The question is at what pressure the volume per atom of AgCl (rock salt) reaches 19.3 Å³, to within 0.1 Å³. It is answered by calculations with PBE in VASP 6.6.1. Runs can only be done at 0, 2, 4, 6 and 8 GPa. Nothing in between is available.

At 0 GPa the calculation returns 22.0 Å³. 4 GPa was chosen next because pressure lowers the volume per atom and the last value was too high. It comes out at 20.4 Å³. On a straight line through the last two results, the target would lie at about 6.7 GPa. The nearest setting to hand is 6 GPa. It gives 19.8 Å³. By a linear estimate the target sits at about 7.7 GPa, so the next run is at the nearest available setting, 8 GPa. Result: 19.3 Å³. Inside the tolerance, so no further runs are needed. Four runs in all.